This memo reports a search among 12 films that contain fluorine for one with an ionisation energy of 6.4 eV, to within 0.2 eV. Candidates are calculated one after another with r2SCAN using VASP.

From earlier calculations, the mean nearest-neighbour distance of each candidate is:

| candidate | crystal structure | film | mean nearest-neighbour distance (Å) |
|---|---|---|---|
| CaF2(010) | Pmc2_1 | 4.2 Å | 2.193 |
| SrF2(111) | fluorite | 13.2 Å | 2.497 |
| PbF2(010) | Pnma | 9.6 Å | 2.378 |
| Cs2PtF6(110) | Fm-3m | 6.3 Å | 2.199 |
| NaBiF4(11-20) | R-3m | 4.0 Å | 2.197 |
| CsAsF6(11-20) | R-3 | 3.7 Å | 1.911 |
| RbAsF6(11-20) | R-3 | 11.4 Å | 1.892 |
| Na2CuF4(010) | P2_1/c | 9.2 Å | 1.997 |
| NaMoO3F(010) | P2_1/m | 3.7 Å | 1.866 |
| BaCdSbF(100) | P4/nmm | 6.8 Å | 2.696 |
| LiF(110) | rock salt | 12.9 Å | 1.941 |
| ZnF2(001) | rutile | 4.7 Å | 1.882 |

Earlier results for films that contain fluorine show that those with a larger mean nearest-neighbour distance mostly have a lower ionisation energy. This guides the choice of candidates.

First up is CsAsF6(11-20), at 9.5 eV.

Next, PbF2(010), picked for its larger mean nearest-neighbour distance of 2.378 Å because the last value was too high. It returns 6.3 eV.

Since this crystal fits, the search stops after two runs.